# Which of the crystals of space group Cm that contain phosphorus has the Young's modulus we want

Here is how I searched the 12 crystals of space group Cm that contain phosphorus for one with a Young's modulus of 65 GPa, to within 2 GPa. Each Young's modulus was calculated separately with PET-MAD-S 1.6 in UPET. From earlier calculations, the formation energy of each candidate is already known, as the table below shows.

\begin{tabular}{lr}
\hline
candidate & formation energy (eV/atom) \\
\hline
AlGa5Sb5P & -0.25 \\
In8AsP7 & -0.38 \\
AlGaInP3 & -0.53 \\
AlGa4Sb4P & -0.26 \\
Al4In2SbAs3P2 & -0.48 \\
Al5GaAs3P3 & -0.64 \\
TaNb2P3 & -1.08 \\
Al5In2Sb4AsP2 & -0.35 \\
Ag10P2S8ICl3 & -0.39 \\
GaIn2As2P & -0.40 \\
GaIn2Sb2P & -0.26 \\
GaIn4Sb3P2 & -0.24 \\
\hline
\end{tabular}

In earlier results for crystals of space group Cm that contain phosphorus, the ones with a higher formation energy mostly have a lower Young's modulus, so I picked candidates with that in mind.

To begin with I took AlGaInP3, which gave 104 GPa. This was too high, which called for a higher formation energy. I chose In8AsP7 at -0.38 eV/atom, and the result was 76 GPa. The last two results, joined by a straight line, point to a formation energy of about -0.32 eV/atom. Among the remaining crystals Al5In2Sb4AsP2 is closest, with -0.35 eV/atom, and it gave 78 GPa. Contrary to the rule of thumb, Al5In2Sb4AsP2 took the value further from the target, which shows that the formation energy does not decide everything. The search went on nonetheless. Since the result was above the target, I moved to AlGa4Sb4P, with a higher formation energy of -0.26 eV/atom, and got 82 GPa. The rule of thumb failed for AlGa4Sb4P, whose result lay further from the target, so the formation energy alone does not settle it. The search continued from that point. To bring the value down, the next candidate needed a higher formation energy, so I took GaIn4Sb3P2 (-0.24 eV/atom), which gave 66 GPa. That matches 65 GPa, so this crystal is the one the search was after.